### The work function of films that contain titanium: finding a match to a target

Among 12 films that contain titanium, one with a work function of 2.50 eV, within 0.07 eV, is sought. Candidates are calculated one at a time with RPBE in SIESTA.

Earlier calculations give the mean nearest-neighbour distance of each candidate:

| candidate | crystal structure | film | mean nearest-neighbour distance (Å) |
|---|---|---|---|
| TiNbRe2(010) | – | 9 Å, Nb at the surface | 2.6579 |
| TiNiSi2(001) | Pmmn | 14.5 Å | 2.4012 |
| Ti3Al(10-10) | – | 10 Å, Al at the surface | 2.8218 |
| TiRe(010) | – | 9 Å, Ti at the surface | 2.6501 |
| Ti2N(001) | rutile | 7.6 Å | 2.0228 |
| TiMoN2(11-20) | P-6m2 | 7.0 Å | 2.0091 |
| ZrTiC2(001) | – | 9 Å, Ti at the surface | 2.1934 |
| Ti7C2N5(001) | C2/m | 13.2 Å | 2.0563 |
| HfTiRe2(010) | – | 9 Å, Hf at the surface | 2.6637 |
| Ti2O3(0001) | R-3c | 9.3 Å | 1.9574 |
| Ti3Ta(10-10) | – | 10 Å, Ta at the surface | 2.7818 |
| TiAlRe2(010) | – | 9 Å, Al at the surface | 2.6369 |

Earlier results for films that contain titanium show that those with a larger mean nearest-neighbour distance mostly have a larger work function. This guides the choice.

The search starts with Ti3Ta(10-10): 3.65 eV.

The value is too high, so ZrTiC2(001) is tried next for its smaller mean nearest-neighbour distance of 2.1934 Å. It gives 4.35 eV.

Moving to ZrTiC2(001) took the result away from the target, so the mean nearest-neighbour distance is only a rough guide. The search goes on. To bring the value down I take Ti2O3(0001), whose mean nearest-neighbour distance of 1.9574 Å is smaller. It yields 2.44 eV.

The search therefore ends here with the crystal sought.